### Finding the biaxial strain in the (100) plane that gives NiPtSiGe (Pmn2_1) a target density

At what biaxial strain in the (100) plane does the density of NiPtSiGe (Pmn2_1) come to 10.422 g/cm³, within 0.008 g/cm³? To find out, we ran PBEsol calculations in VASP at several settings. Only the settings 0, +0.75, +1.5 and +2.25 % are available for runs, so the search is limited to these.

The search begins at +2.25 %, where the value is 10.261 g/cm³.

Our current value is too low. Physics points the way here: stretching a crystal usually lowers its density. Following that, we moved to +0.75 % and obtained 10.358 g/cm³.

Fitting a straight line through the two most recent results gives about -0.24 %, and the nearest setting, 0 %, yields 10.423 g/cm³.

That is close enough to the target of 10.422 g/cm³, and no further runs are needed.